Share of Al replaced by Ga as a means of fixing the lattice parameter b of Sc4Al3InN8 (P2/m)

Target: a lattice parameter b of 3.076 Å ± 0.003 Å for Sc4Al3InN8 (P2/m). Parameter varied: share of Al replaced by Ga. Method: PBEsol, the unnamed code. Only the settings 0, 33.3, 66.7 and 100 % are available for the calculations.

Starting at 100 %, the calculation yields 3.108 Å. The first run used an end setting of the range and its result was too high, so only settings on one side remain. The next is 66.7 %, which gives 3.088 Å. Drawing a straight line through the two latest results puts the target near 47 %, so the next run is at 33.3 %. It gives 3.085 Å. The step went in the right direction but not far enough, so the next run is at 0 %, further on. It gives 3.070 Å. The target of 3.076 Å falls between the results for 0 % and 33.3 %, which are neighbouring settings, and no available setting lies between them. Both results miss the tolerance. The better of the two is 0 %, with 3.070 Å, and a straight-line estimate puts the target at about 13 %.